## Screening of crystals of space group Cm that contain sulfur by effective hole mass

Goal: find among 12 crystals of space group Cm that contain sulfur one with an effective hole mass of 0.43 mₑ within 0.01 mₑ. Candidates are calculated one after another using PBEsol in VASP.

For each candidate, the minimum direct gap is already known from earlier calculations. The values are:

```json
[
  {"candidate": "Zn5SeS4", "minimum direct gap (eV)": 1.809},
  {"candidate": "MgPb4SeS4", "minimum direct gap (eV)": 0.788},
  {"candidate": "Mg5PbSe4S2", "minimum direct gap (eV)": 1.953},
  {"candidate": "Zn6Cd2SeS7", "minimum direct gap (eV)": 1.408},
  {"candidate": "Ge2BiSbS5", "minimum direct gap (eV)": 0.277},
  {"candidate": "Mg4Pb4SeS7", "minimum direct gap (eV)": 1.623},
  {"candidate": "BePb4SeS4", "minimum direct gap (eV)": 1.148},
  {"candidate": "ZnPb4SeS4", "minimum direct gap (eV)": 1.090},
  {"candidate": "Cd5HgSeS5", "minimum direct gap (eV)": 0.614},
  {"candidate": "ZnCd4SeS4", "minimum direct gap (eV)": 0.937},
  {"candidate": "Zn3Cd3SeS5", "minimum direct gap (eV)": 1.242},
  {"candidate": "Mg3Cd3SeS5", "minimum direct gap (eV)": 1.814}
]
```

The search relies on earlier results for crystals of space group Cm that contain sulfur. In these, the effective hole mass is mostly larger where the minimum direct gap is larger. Cd5HgSeS5 is calculated first. It gives 0.24 mₑ. Too low. So the next pick has a larger minimum direct gap. Zn3Cd3SeS5, with 1.242 eV, gives 0.33 mₑ. The two latest results on a straight line point to a minimum direct gap near 1.940 eV. Of the remaining crystals, Mg5PbSe4S2 is closest, with 1.953 eV. It gives 0.76 mₑ. A straight line through the last two results puts the target at a minimum direct gap of about 1.407 eV. Zn6Cd2SeS7 comes nearest among those left, at 1.408 eV. It gives 0.43 mₑ. The target was 0.43 mₑ. This crystal meets it. No further candidates are needed.